Among 8 crystals of space group I4/mmm, we are looking for one with a formation energy of −1.876 eV/atom, within 0.060 eV/atom. We compute the formation energy for one crystal after another, using MS1 in VASP.

Here is the mean nearest-neighbour distance for each candidate, known from earlier calculations:

| candidate | mean nearest-neighbour distance (Å) |
|---|---|
| Ca2ZrO4 | 2.11 |
| ZrCo2Si2 | 2.35 |
| ZrPb2O4 | 2.17 |
| Ba2ZrO4 | 2.26 |
| Ba3In2O6 | 2.26 |
| Ba3Ga2O6 | 2.16 |
| Ba4ZrHfTi2O12 | 2.18 |
| Ba3Tl2O6 | 2.31 |

We can use a trend from earlier results: among crystals of space group I4/mmm, the mean nearest-neighbour distance and the formation energy mostly rise together. So when the formation energy should be higher, we pick a candidate whose mean nearest-neighbour distance is larger.

Our first choice is Ba3In2O6, and we get −2.275 eV/atom.

With the value below the target, Ba3Tl2O6 is tried next for its larger mean nearest-neighbour distance of 2.31 Å. The result is −1.848 eV/atom.

So this crystal is the one we wanted, and we are done.